## Choosing the biaxial strain in the (001) plane that gives NaSr2LaTi4O12 (P-42m) a target band gap

The task: find the biaxial strain in the (001) plane at which NaSr2LaTi4O12 (P-42m) has a band gap of 2.241 eV, give or take 0.006 eV. Each trial is a revPBE+U calculation run in the unnamed plane-wave code. The available settings are limited to -1.6, -0.8, 0, +0.8 and +1.6 %.

At -1.6 %, the first calculation gives 2.355 eV. We began at one end of the range and got a value above the target. The search can only continue in one direction now. Trying 0 % gives 2.285 eV. A linear estimate from the last two runs puts the target at roughly +1.01 %. The nearest setting we can use is +0.8 %, which gives 2.261 eV. The last two runs define a straight line that meets the target at around +1.47 %. At +1.6 %, the closest setting, we get 2.244 eV. That is within the tolerance of the target, so no further runs are needed.